Screening crystals that contain gallium by band gap

Target: band gap of 0.742 eV, tolerance 0.100 eV, among 12 crystals that contain gallium. Band gap is computed per candidate, using r2SCAN in the unnamed code.

Volume per atom of the candidates, from earlier calculations:

| candidate | volume per atom (Å³) |
|---|---|
| GaCu2Ag4Sn (Amm2) | 16.4 |
| Ga3P2N (Cmc2_1) | 16.8 |
| LaAlGa (P-6m2) | 24.7 |
| Ga5As3P2 (R3m) | 21.7 |
| AlGa3In2Sb6 (P3m1) | 31.1 |
| Sc2GaN3 (Cmc2_1) | 12.6 |
| Ga6SbAs2P3 (Pm) | 22.4 |
| ScGa2N3 (P3m1) | 12.4 |
| Sc2GaP3 (P-6m2) | 18.5 |
| CaGaGeH (P3m1) | 17.5 |
| Sc2GaInO6 (R3) | 11.4 |
| GaIn2P3 (Imm2) | 23.8 |

The choice follows a trend seen before in crystals that contain gallium. A larger volume per atom there mostly means a smaller band gap. Starting point Sc2GaInO6, result 3.965 eV. This is too high, so a crystal with a larger volume per atom comes next: LaAlGa, whose volume per atom is 24.7 Å³. It gives 0.000 eV. Line through the last two results: volume per atom ≈ 22.2 Å³. Nearest candidate left is Ga6SbAs2P3 at 22.4 Å³. It gives 0.778 eV. That matches the target of 0.742 eV, so this crystal is the answer. Search closed after three runs.